Using PBEsol in VASP 6.6.1, we calculate the density of states near the Fermi level of 10 crystals that contain gallium, one at a time, until we find one at 0.326 states/eV per atom within 0.020 states/eV per atom.

For each candidate, the volume per atom is already known from earlier calculations. The values are collected in the following table.

| candidate | structure | volume per atom (Å³) |
|---|---|---|
| TaGaGeC | P3m1 | 15.803 |
| Ga4NiIr3 | Im-3m | 13.463 |
| Ga3BAs3N | Cm | 17.485 |
| Ga2B2Sb3As | Pm | 21.516 |
| AlGaCu | Fmmm | 14.665 |
| Ga3BSbP3 | P3m1 | 19.633 |
| Al2Ga2Sb3N | Pm | 23.600 |
| GaPd3 | Cu3Au type | 14.363 |
| GaInSe3 | R32 | 23.370 |
| AlGaCu | Pmmm | 15.886 |

We can use what earlier results tell us about crystals that contain gallium. In these, the ones with a larger volume per atom mostly have a lower density of states near the Fermi level, and this steers the search.

1. The first candidate is Ga3BAs3N, and its density of states near the Fermi level comes out at 0.109 states/eV per atom.
2. That is too low, so next we take a crystal with a smaller volume per atom: GaPd3, whose volume per atom is 14.363 Å³. It gives 0.870 states/eV per atom.
3. Drawing a straight line through the last two results, we expect the target near a volume per atom of 16.595 Å³. The closest remaining candidate is AlGaCu (Pmmm), at 15.886 Å³, which gives 0.324 states/eV per atom.

With that, this crystal meets the target of 0.326 states/eV per atom, and no further candidates need checking.